We determine the biaxial strain in the (010) plane for which the density of Mg3AsP (Pmm2) equals 2.573 g/cm³ within 0.010 g/cm³, and we do so by running LDA calculations in SIESTA 5.4.2. Our runs are limited to the settings -3, -1.5, 0, +1.5 and +3 %.

The search starts at 0 %, where the result is 2.627 g/cm³. So far the result is too high. We know that stretching a crystal usually lowers its density. This points to +1.5 %, which yields 2.571 g/cm³.

Since the value is within the tolerance, the search ends. Interpolation between the runs places the exact value of 2.573 g/cm³ at about +1.45 %.